PBEsol calculations in VASP 6.6.1 are used to find the pressure at which NbB2 (P6/mmm) has an elastic constant C12 of 132.04 GPa, to within 0.90 GPa. Only the settings 0, 2, 4, 6 and 8 GPa are open for runs.

Run 1 at 2 GPa yields 128.23 GPa. Too low. One run does not show which way to go, so a second run is made at 6 GPa: 137.02 GPa. On a straight line through the last two runs, the target falls at about 3.7 GPa. The run at 4 GPa, closest to that, gives 132.63 GPa. The search ends at 4 GPa. Value 132.63 GPa, target 132.04 GPa, three runs in total.

The table gives every run in the order it was carried out.

\begin{tabular}{lr}
\hline
pressure (GPa) & C12 (GPa) \\
\hline
2 & 128.23 \\
6 & 137.02 \\
4 & 132.63 \\
\hline
\end{tabular}